# NaLaZr2O6 (P4/mmm): tuning the density through the pressure

For NaLaZr2O6 (P4/mmm), the density depends on the pressure. The aim is a density of 5.550 g/cm³, within 0.009 g/cm³. We calculate it with LDA in VASP 6.6.1. Only the settings 0, 2, 4 and 6 GPa can be computed. Values between them are not available.

The search starts at 0 GPa, which gives 5.430 g/cm³.
The current value is too low. We recall that pressure raises the density. This points to 4 GPa as the next setting, and the calculation gives 5.548 g/cm³.
This is within the tolerance. No further run is needed.